Searching over the pressure for a wanted shortest interatomic distance in CsCl (CsCl type)

The target for CsCl (CsCl type) is a shortest interatomic distance of 3.607 Å, within 0.006 Å. The setting to find is the pressure, and PBE calculations in the unnamed code are used for it. The available settings are -2, -1, 0, 0.3, 0.7, 1.5, 3, 5, 7.5 and 10 GPa, and no others.

At 0 GPa, the result is 3.642 Å. The value so far is too high. Since pressure usually brings the atoms closer together, the next setting to try is 3 GPa. It gives 3.471 Å.

Drawing a straight line through the last two results gives roughly 0.61 GPa. The nearest setting we can use is 0.7 GPa, and it gives 3.589 Å. Going by a straight line through the last two results, the target should be near 0.35 GPa. At 0.3 GPa, the nearest setting, we get 3.618 Å. No available setting hits 3.607 Å. It lies between the results of the neighbouring settings 0.3 GPa and 0.7 GPa, and both miss the tolerance. Closest is 0.3 GPa at 3.618 Å. By linear interpolation, the target would be reached at about 0.45 GPa.